This brief seeks the strain along [010] under uniaxial stress that brings the transverse strain of PtGe (Pnma) to −0.315 % within 0.080 %, using PET-OMAD-S in UPET. Calculations are restricted to -2, -1, +1 and +2 %, with no values in between.

Starting at −1 % gives 0.413 %. +1 % is chosen next because the value is too high and a crystal that is stretched in one direction usually shrinks across it. It gives −0.365 %. The result is close enough to the target, and no further runs are needed. Interpolation between the runs puts exactly −0.315 % at about +0.87 %.